For TaNb3P4 (C2), the biaxial strain in the (001) plane is sought at which the density comes to 7.76 g/cm³, within 0.04 g/cm³. Each run is a calculation with r2SCAN+D3(BJ)-ATM in the unnamed plane-wave code. The set of settings at which calculations were possible is limited to -3, -1.5, 0, +1.5 and +3 %.

Calculated at +3 %, the value is 7.33 g/cm³.

Given that the present result is too low, and given that stretching a crystal usually lowers its density, the appropriate next setting is 0 %. It gives 7.69 g/cm³.

The change was in the right direction but insufficient. Continuing in the same direction, a calculation at -3 % gives 8.06 g/cm³.

With the target bracketed by the runs at -3 % and 0 %, the next calculation is made at -1.5 %, within that interval, yielding 7.87 g/cm³.

No setting satisfies the requirement. The target, 7.76 g/cm³, falls between the results obtained with the neighbouring settings -1.5 % and 0 %, and neither is within the tolerance. Setting 0 % comes nearest, with 7.69 g/cm³. Interpolating linearly between the two gives approximately -0.6 %.

The runs described above are collected in the following table, in the order in which they were carried out.

\begin{tabular}{lr}
\hline
strain (\%) & density (g/cm³) \\
\hline
3 & 7.33 \\
0 & 7.69 \\
-3 & 8.06 \\
-1.5 & 7.87 \\
\hline
\end{tabular}